The aim is to find the biaxial strain in the (001) plane at which the mean nearest-neighbour distance of ZnGa2Se4 (Ama2) equals 2.4031 Å to within 0.0004 Å. Calculations were performed with PBEsol in Quantum ESPRESSO. Within this data set, the setting takes the values -1, -0.5, 0, +0.5 and +1 % only.

The initial calculation at 0 % yields 2.4049 Å. The result is too high. The side of the next step is fixed by the fact that stretching a crystal usually moves its atoms apart, and the run at −0.5 % gave 2.4028 Å. This is within the tolerance, and the search ends after two runs.